For W (bcc), I searched for the pressure that sets its Drude plasma energy to 7.604 eV, within 0.030 eV, using PBE in ABINIT 10.8.3. I could only run the calculations at 0, 5, 10 and 20 GPa, so the answer has to come from those settings.

The first calculation, at 10 GPa, comes out at 7.745 eV. Since the value is too high and one run cannot show the direction, I added a run at 5 GPa. It gives 7.588 eV. This falls within the tolerance, and I stopped there.